The aim of this search is an effective electron mass of 1.96 mₑ within 0.07 mₑ among 15 crystals that contain scandium. The effective electron mass of each candidate was calculated individually with revTPSS in VASP. Prior to these calculations, the crystal structures were relaxed with PBEsol.

Each candidate's minimum direct gap was already available from earlier calculations. I list them here.

```
candidate,minimum direct gap (eV)
ScInO3 (R3c),2.9
YSc2In3N6 (C2/m),2.1
Sc3AlIn2N6 (P3m1),1.3
Sc3GaIn2N6 (P3m1),1.2
ScTaO4 (Cmc2_1),3.5
Sc2AlIn3N6 (Amm2),1.6
ScZnAlO4 (R3m),3.2
ScAlN2 (P-4m2),2.9
La2YScO6 (P2_1/c),4.5
LaScSi2O7 (C2),5.1
Sc3InN4 (C2/m),1.0
ScAlBi2O6 (P4/mmm),1.1
ScAlGa2N4 (P-42m),2.8
ScAl2InN4 (I-4),2.8
ScAlO3 (R32),4.7
```

In earlier results for crystals that contain scandium, the ones whose minimum direct gap is larger mostly have an effective electron mass that is larger. This trend, which I apply only within crystals that contain scandium, guided the choice.

1. The first candidate is ScAlGa2N4, whose effective electron mass comes out as 0.25 mₑ.
2. To raise the result, I turned to LaScSi2O7, which has a larger minimum direct gap of 5.1 eV. Its result is 1.95 mₑ.

This meets the target: LaScSi2O7 has 1.95 mₑ, and I stopped after two runs.